At which strain along [110] under uniaxial stress does BP (zinc blende) attain a minimum direct gap of 3.09 eV within 0.02 eV? I address this question with PBE in GPAW 26.7.0. Calculations were feasible at -3, -2, -1 and 0 % and at no other setting.

I begin at -3 %, where I find 2.91 eV. My first result, obtained at one limit of the settings, was below the target. With only one direction left to explore, I ran -1 % next and obtained 3.24 eV.

From a linear estimate based on the last two runs, I expect the target near -1.9 %. I run the closest available setting, -2 %, and obtain 3.08 eV. The result agrees with 3.09 eV within the tolerance, which concluded the search. In total I made three runs.

The table below lists all runs described above, in the order in which I performed them.

```
strain (%)  minimum direct gap (eV)
-3                             2.91
-1                             3.24
-2                             3.08
```